### Search over biaxial strain in the (0001) plane for a target volume per atom in TaW3Se8 (P-6m2)

The aim is to determine the biaxial strain in the (0001) plane for which TaW3Se8 (P-6m2) attains a volume per atom of 21.21 Å³, within a tolerance of 0.05 Å³. The calculations are carried out in VASP with rev-vdW-DF2. Calculations are available only at the following settings: -1.6, -0.8, 0, +0.8 and +1.6 %.

Starting at 0 %, the value obtained is 20.96 Å³. So far the result is too low. It is known that stretching a crystal usually gives it more volume. The search therefore moves to +0.8 %, which yields 21.23 Å³. At +0.8 % the result, 21.23 Å³, lies within the tolerance of the target, and the search ends after two runs. By interpolation between the results, the setting for exactly 21.21 Å³ is estimated at about +0.741 %.